**Searching point defects in crystals that contain oxygen for a chosen change in volume per atom**

The target is a change in volume per atom of 2.39 %, within 0.20 %, and the candidates are 14 point defects in crystals that contain oxygen. Calculations with PBEsol in Quantum ESPRESSO are run for one of them at a time.

For each candidate the distance to the site's neighbours is known from earlier calculations, and the values are as follows.

| candidate | crystal structure | defect | mean distance to neighbours (Å) |
|---|---|---|---|
| NbMnO4 | Cmmm | W-doped, cell of 36 atoms | 1.94 |
| TiIrO4 | Cmmm | Cl-doped, cell of 24 atoms | 2.34 |
| KLaIrO4 | I4mm | 25% N | 1.92 |
| AlGaO3 | Cm | 16.7% Sn | 2.15 |
| Ba3Zr2O7 | I4/mmm | 14.3% Cl | 2.66 |
| K2MoO4 | spinel | 25% V | 1.72 |
| Ca3SiO | Imma | 12.5% N | 2.31 |
| GeO2 | Pbcn | Si-doped, cell of 24 atoms | 1.81 |
| ZrSO | P2_13 | Cl-doped, cell of 24 atoms | 2.91 |
| ZrHf3O8 | Pmm2 | Si-doped, cell of 24 atoms | 1.69 |
| IrRuO4 | Cmmm | Sb-doped, cell of 24 atoms | 2.01 |
| TiO2 | Pnma | 12.5% F | 2.03 |
| NaTlO2 | R-3m | In-doped, cell of 28 atoms | 2.22 |
| SrTiO3 | cubic perovskite | Ga-doped, cell of 35 atoms | 1.97 |

Earlier results for point defects in crystals that contain oxygen show that those with a larger distance to the site's neighbours mostly have a larger change in volume per atom, and this guides the choice.

We start with AlGaO3 with 16.7% Sn, which gives 4.06 %. We are above the target, so we move to a smaller distance to the site's neighbours and take W-doped NbMnO4 (1.94 Å). The result is -0.29 %. From a linear estimate based on the last two results, the target lies at a distance to the site's neighbours of about 2.07 Å. The nearest remaining candidate, TiO2 with 12.5% F with 2.03 Å, gives 3.44 %. Treating the last two results as lying on a straight line, we expect the target near a distance to the site's neighbours of 2.00 Å. We take Sb-doped IrRuO4, whose distance to the site's neighbours of 2.01 Å is closest, and get 1.89 %. Here the search comes to an end, and without a result. What the computations and the guiding rule tell us is that the distance to the site's neighbours of the wanted crystal lies between 2.01 Å and 2.03 Å. None of the candidates still untried sits in that range. For reference, the closest we got was 1.89 %, for Sb-doped IrRuO4, across four runs in total.